This search looked for the strain along [11-20] under uniaxial stress that brought the volume per atom of SiO2 (P6_422) to 13.816 Å³, within 0.005 Å³, using PBEsol calculations in VASP. The settings open to the runs were limited to -1, -0.5, 0, +0.5 and +1 %.

At 0 %, the first result was 13.856 Å³. At this point the result was too high. It is known that stretching a crystal usually gives it more volume, so the search moved to -0.5 %. This gave 13.832 Å³. A straight line through the last two runs reached the target at about -0.83 %. The nearest available setting was -1 %, which gave 13.807 Å³. The search ended without a match. Settings -1 % and -0.5 % are neighbours, and their results bracketed 13.816 Å³, yet both fell outside the tolerance. -1 % came closest at 13.807 Å³, and linear interpolation placed the target near -0.82 %.